The lattice parameter c of AlN (wurtzite) as the pressure is varied

We want to know the pressure for which the lattice parameter c of AlN (wurtzite) comes to 4.9680 Å within 0.0020 Å. Calculations with MEAM, carried out in LAMMPS 22 Jul 2025, will tell us. Only 0, 1.5, 3, 4.5 and 6 GPa are available as settings for the runs, and any answer must be chosen from among them.

At 4.5 GPa, where we start, the calculation gives 4.9478 Å. Since the value is too low and pressure usually shortens the lattice parameters, there is no need to test settings on the other side. The next run, at 3 GPa, produces 4.9577 Å. Fitting a straight line through the last two runs, we expect the target at about 1.4 GPa, so the next run is at 1.5 GPa, the nearest possible setting. It gives 4.9678 Å. This result is within the tolerance, which completes the search.